**Choosing among crystals that contain cadmium to match a set minimum direct gap**

We want to find, among 9 crystals that contain cadmium, one with a minimum direct gap of 7.25 eV, give or take 0.06 eV. Candidates are calculated one after another with GLLB-SC in GPAW 26.7.0. Structures were not relaxed in these runs but taken from a prior relaxation with PBE.

For every candidate, the mean atomic mass is known in advance and is listed below.

| candidate | structure | mean atomic mass (u) |
|---|---|---|
| Be2Cd2TeSe3 | Pmm2 | 75.9 |
| CdZnS2 | Pmn2_1 | 60.5 |
| CdSnF6 | R-3 | 43.1 |
| Cd2PbSe2S | P-3m1 | 103.7 |
| Zn2CdS3 | Imm2 | 56.6 |
| ZnCd3Se4 | Cm | 89.8 |
| CdSe | zinc blende | 95.7 |
| Zn2CdSeS2 | Imm2 | 64.4 |
| ZnCd4HgS6 | Cm | 75.7 |

Earlier results for crystals that contain cadmium show that those with a higher mean atomic mass mostly have a smaller minimum direct gap, which guides the choice.

1. We start with Zn2CdS3, which gives 2.86 eV.
2. This is below the target, so we move to a crystal with a lower mean atomic mass, namely CdSnF6 (43.1 u), which gives 7.27 eV.

The result meets the target of 7.25 eV, so this is the crystal we wanted.